The aim was to identify, among 11 crystals that contain molybdenum, a crystal whose formation energy is 0.1742 eV/atom to within 0.0400 eV/atom, with each candidate calculated in turn by PBE in GPAW.

Table entries below give the mean nearest-neighbour distance of each candidate as known from earlier calculations.

\begin{tabular}{lr}
\hline
candidate & mean nearest-neighbour distance (Å) \\
\hline
Ga2MoB2 (Imm2) & 2.0402 \\
HfWMo2N4 (P2/m) & 2.1886 \\
InMo6As (Pm-3) & 2.5462 \\
VMoN2 (P4/mmm) & 2.1205 \\
Hf2WMoN4 (P-6m2) & 2.1883 \\
AgMo5 (P2/m) & 2.6957 \\
Ta2CoMo (Heusler) & 2.7336 \\
WMoO6 (Cmm2) & 1.7711 \\
NbMo (P4/mmm) & 2.6770 \\
VMoN2 (P-3m1) & 2.1101 \\
WMo (CsCl type) & 2.7452 \\
\hline
\end{tabular}

Among crystals that contain molybdenum, a larger mean nearest-neighbour distance has mostly gone with a higher formation energy in earlier results, and the choice of candidates is guided by this. For the first candidate, InMo6As, the calculation gives 0.0605 eV/atom. The value lies below the target, and the next candidate, NbMo, has a larger mean nearest-neighbour distance of 2.6770 Å. It yields 0.1926 eV/atom. With this result, the search has found the crystal it was looking for, after two runs.